## Density of TiNiSiGe (Pm) as a function of biaxial strain in the (001) plane

The aim is to find the biaxial strain in the (001) plane at which TiNiSiGe (Pm) has a density of 6.05 g/cm³, within 0.01 g/cm³. Method: MACE-MPA-0 in MACE. The available settings are -0.8, 0, +0.8 and +1.6 %, and no others can be run.

The first run, at 0 %, gives 6.00 g/cm³.

−0.8 % comes next, because stretching a crystal usually lowers its density and the value so far is too low. It gives 6.05 g/cm³.

This meets the target of 6.05 g/cm³ within the tolerance, and the search ends after two runs.